This page records a search for the biaxial strain in the (001) plane at which the minimum direct gap of ScAlGaInO6 (Cm) comes to 2.776 eV, with a tolerance of 0.020 eV. All runs use PBE in VASP. The runs are restricted to -1.5, -0.75, 0, +0.75 and +1.5 %. No other settings can be used.

At -1.5 %, the first value obtained is 2.950 eV. The first setting tried sits at the edge of the range, and the result was too high. Only settings on one side are left to try. 0 % comes next and yields 2.771 eV. The result lies within the tolerance, which ends the search after two runs. By interpolation between the runs, exactly 2.776 eV would fall at about -0.042 %.